Identifying, among films with (100) faces that contain selenium, a crystal with a specified surface energy

Which of 10 films with (100) faces that contain selenium has a surface energy of 0.470 J/m², to within 0.010 J/m²? To answer this, the surface energy is calculated with PBEsol in GPAW for one candidate at a time.

Earlier calculations provide the mean nearest-neighbour distance for every candidate, as given in the following table.

```
candidate        crystal structure    film  mean nearest-neighbour distance (Å)
TeSe5(100)                      C2  21.1 Å                                 2.46
ZnHg2Te2Se(100)               Imm2   6.6 Å                                 2.61
NbPSe(100)                    Immm   5.1 Å                                 2.43
Pb5Te2Se3(100)                C2/m   6.4 Å                                 2.84
Zn2HgSe3(100)                 Imm2   6.1 Å                                 2.43
Cd2TeSe(100)                Pmn2_1   4.5 Å                                 2.61
Zn3SeS2(100)                  Imm2   5.8 Å                                 2.29
SnPb2TeSe2(100)               Immm   8.7 Å                                 2.85
Zn5Te4Se(100)                 Imm2   6.4 Å                                 2.51
CuSe2(100)                    Pnnm   7.5 Å                                 2.37
```

For films with (100) faces that contain selenium, earlier results suggest that a larger mean nearest-neighbour distance usually accompanies a lower surface energy, and the candidates are chosen with this in mind.

1. The search begins with CuSe2(100), whose surface energy is calculated to be 0.581 J/m².
2. The result lies above the target. A candidate with a larger mean nearest-neighbour distance is therefore selected, namely NbPSe(100), at 2.43 Å, and its calculation yields 1.429 J/m².
3. With NbPSe(100), the result moves away from the target, in contrast to what the rule of thumb suggests. Since the mean nearest-neighbour distance is clearly not decisive by itself, the search is continued. To lower the result, the search moves to a larger mean nearest-neighbour distance, selecting SnPb2TeSe2(100) (2.85 Å). The value obtained is 0.283 J/m².
4. The last two results, joined by a straight line, point to a mean nearest-neighbour distance of about 2.78 Å. This is best matched among the remaining candidates by Pb5Te2Se3(100) (2.84 Å), for which the value is 0.476 J/m².

The result matches the target of 0.470 J/m², so this crystal is the one sought.